# Finding a crystal with a target formation energy among crystals that contain titanium

The task is to pick, from 12 crystals that contain titanium, a crystal whose formation energy is -1.54 eV/atom, within 0.10 eV/atom. The formation energy is computed with PBE in CP2K, one candidate after another. The volume per atom values below come from earlier calculations, one for each candidate.

```json
[
  {"candidate": "TiTaW (P3m1)", "volume per atom (Å³)": 17.5},
  {"candidate": "Ti6Sn2B (P-62m)", "volume per atom (Å³)": 17.2},
  {"candidate": "ZrHfTi2O8 (I-4)", "volume per atom (Å³)": 10.8},
  {"candidate": "Ti3W2Si3 (P6_3/mcm)", "volume per atom (Å³)": 15.3},
  {"candidate": "BaSrTiPbO6 (Cm)", "volume per atom (Å³)": 14.3},
  {"candidate": "TiMo (Cmmm)", "volume per atom (Å³)": 16.0},
  {"candidate": "KLaHfTiO6 (F-43m)", "volume per atom (Å³)": 13.0},
  {"candidate": "TiPd2PtGe2 (P2/m)", "volume per atom (Å³)": 15.8},
  {"candidate": "Ca2TiNbO6 (P4/mmm)", "volume per atom (Å³)": 12.5},
  {"candidate": "TiPdSi4 (R-3m)", "volume per atom (Å³)": 16.2},
  {"candidate": "HfTiSe4 (P-4m2)", "volume per atom (Å³)": 22.8},
  {"candidate": "ZrTi2VSi4 (Pmmm)", "volume per atom (Å³)": 15.1}
]
```

Among crystals that contain titanium, the earlier results show a trend: a larger volume per atom mostly comes with a higher formation energy. This tells us where to look.

The first candidate, TiMo, gives -0.09 eV/atom. The value is above the target. A crystal with a smaller volume per atom is needed, so I took Ca2TiNbO6 (volume per atom of 12.5 Å³), and it gives -2.93 eV/atom. Drawing a straight line through the last two points, the target corresponds to a volume per atom near 14.2 Å³. The nearest remaining crystal is BaSrTiPbO6 (14.3 Å³), which gives -2.38 eV/atom. That is too low, so the next candidate should have a larger volume per atom: TiPd2PtGe2, with 15.8 Å³. It gives -0.41 eV/atom. From a straight line through the two most recent results, the target should sit at a volume per atom of about 14.9 Å³. The best match left is ZrTi2VSi4 at 15.1 Å³, giving -0.44 eV/atom. So the search stops here without a hit. From what we have computed and the rule we followed, the volume per atom of the wanted crystal should lie between 14.3 Å³ and 15.1 Å³. None of the remaining untried candidates lies there, and the nearest value we found was -2.38 eV/atom, for BaSrTiPbO6.